# Which of the crystals that contain fluorine has the wanted density

A density of 3.954 g/cm³, within 0.200 g/cm³, is wanted from one of 13 crystals that contain fluorine. Calculations with PBEsol in VASP 6.6.1 test the candidates one after another. The candidates and their known mean atomic mass are as follows.

| candidate | structure | mean atomic mass (u) |
|---|---|---|
| CsRb2MoF6 | Fm-3m | 51.38 |
| Na2ZnF4 | I-4 | 26.76 |
| Y2CF2 | P-3m1 | 45.56 |
| PbF2 | rutile | 81.73 |
| K4Mg3ZnF12 | P-1 | 26.13 |
| KF | CsCl type | 29.05 |
| KF | zinc blende | 29.05 |
| PbF2 | Pnma | 81.73 |
| BaMgSbF | P4/nmm | 75.60 |
| KMgF3 | cubic perovskite | 24.08 |
| LiPdF3 | P6_3/mmc | 34.07 |
| LaF2 | CdI2 type | 58.97 |
| BaCaF4 | R-3m | 42.23 |

Earlier results for crystals that contain fluorine link the two properties: a higher mean atomic mass usually means a higher density. We use this to choose.

We start with K4Mg3ZnF12, which gives 3.388 g/cm³. Since the value is too low, the next candidate has a higher mean atomic mass. That is LiPdF3, with 34.07 u. Its result is 4.109 g/cm³. This crystal fits. No further candidate is needed.